The goal is a mean nearest-neighbour distance of 2.384 Å, within 0.001 Å, for AlGaAsP (Pmm2), and the setting we vary is the biaxial strain in the (001) plane. All runs use PBEsol in Quantum ESPRESSO. Only the settings -3, -2, -1 and 0 % are available for runs, so the search is limited to these.

Starting from 0 %, the result is 2.393 Å. Our current value is too high. Physics points the way here: stretching a crystal usually moves its atoms apart. Following that, we moved to -2 % and obtained 2.375 Å. The linear estimate from the last two runs is about -1.0 %. The closest setting we can use is -1 %, which yields 2.385 Å. This lies within the tolerance of the target, so the search ends here, after three runs.

For reference, all of these runs are collected here in the order in which they were made.

| strain (%) | mean nearest-neighbour distance (Å) |
|---|---|
| 0 | 2.393 |
| -2 | 2.375 |
| -1 | 2.385 |